Worked problem: a target electron mean free path at 300 K among crystals that contain carbon

The task is to find, among 15 crystals that contain carbon, one with an electron mean free path at 300 K of 10 nm within 1 nm. Each candidate is calculated in turn with r2SCAN in the unnamed code. The Fermi velocity of each candidate is known from earlier calculations:

| candidate | structure | mean Fermi velocity (×10⁵ m/s) |
|---|---|---|
| VWC2 | P-3m1 | 3.441 |
| TaSiC2 | R-3m | 6.951 |
| TaNbC2 | R-3m | 7.680 |
| V2CN | P-6m2 | 4.199 |
| TaMoAsC | P3m1 | 3.018 |
| ZrVC2 | R-3m | 4.137 |
| Zr2PC | P-3m1 | 3.278 |
| Ti2CN | P4/mmm | 6.280 |
| Mo2AlC | P-6m2 | 3.670 |
| HfMoPC | P3m1 | 3.177 |
| Hf2CN | R-3m | 9.379 |
| Ti2AlC | R-3m | 4.535 |
| TiTaC2 | R3m | 5.242 |
| ZrHfCN | R3m | 8.811 |
| Ti2AlC | R3m | 4.357 |

Since earlier results for crystals that contain carbon mostly pair a higher Fermi velocity with a longer electron mean free path at 300 K, this trend directs the search.

The first candidate is V2CN, with an electron mean free path at 300 K of 6 nm. Too low. Next is Ti2CN, chosen for its higher Fermi velocity of 6.280 ×10⁵ m/s, and it gives 7 nm. That is too low, so a crystal with a higher Fermi velocity comes next: TaNbC2, with a Fermi velocity of 7.680 ×10⁵ m/s. It gives 3 nm. The rule of thumb fails for TaNbC2, whose result moved away from the target. Since Fermi velocity does not settle it alone, the search goes on. Since the value is too low, the search moves to a higher Fermi velocity. The choice is Hf2CN (9.379 ×10⁵ m/s), which gives 10 nm. Match found. The search is complete after four runs.